We're looking among 10 films that contain chromium for one with a net spin moment per atom of 0.8 μB, give or take 0.1 μB. Each candidate is calculated with PBEsol in the unnamed code, one after the other.

Each candidate's mean nearest-neighbour distance is already known from earlier calculations, and the table shows them.

```
candidate             crystal structure                     film  mean nearest-neighbour distance (Å)
CrFe2MoSi4(001)                       –   9 Å, Cr at the surface                                 2.35
Y4CrNi3(001)                          –  11 Å, Cr at the surface                                 2.66
CrB(001)                           Cmcm                   15.9 Å                                 1.94
Ti8Cr4C3O3(110)                       –   7 Å, Cr at the surface                                 2.03
Ti2Cr2Sb3As(10-10)                    –  14 Å, As at the surface                                 2.64
Li10V3Cr2Al5O20(100)                  –  10 Å, Cr at the surface                                 1.85
Cr3Te4(110)                        C2/m                    7.5 Å                                 2.63
Ti3Cr2N5(100)                      C2/m                    8.4 Å                                 1.95
TiCrO4(100)                      Pmn2_1                    4.4 Å                                 1.74
Mn2CrFePd2Si2(110)                    –   8 Å, Cr at the surface                                 2.47
```

The choice is guided by earlier results for films that contain chromium, in which a larger mean nearest-neighbour distance mostly came with a larger net spin moment per atom. Let's begin with CrB(001). Its net spin moment per atom is 0.1 μB. The value is below the target, so we move to Mn2CrFePd2Si2(110), with its larger mean nearest-neighbour distance of 2.47 Å. It gives 1.5 μB. The result is above the target, so we pick a crystal with a smaller mean nearest-neighbour distance, namely Ti3Cr2N5(100) at 1.95 Å, and get 0.4 μB. If we draw a straight line through the last two points, the target sits at a mean nearest-neighbour distance near 2.14 Å. The closest remaining candidate is Ti8Cr4C3O3(110), at 2.03 Å, which gives 0.5 μB. A linear estimate from the last two results points to a mean nearest-neighbour distance of roughly 2.27 Å. So we take CrFe2MoSi4(001), whose mean nearest-neighbour distance is 2.35 Å, and get 0.6 μB. We've now done five runs, and it's worth stepping back. The pattern in the results, together with the search rule, points to a mean nearest-neighbour distance between 2.35 Å and 2.47 Å. When we check the candidates we haven't run yet, none of them has a value there. So we stop here without a match, and the closest result remains 0.6 μB for CrFe2MoSi4(001).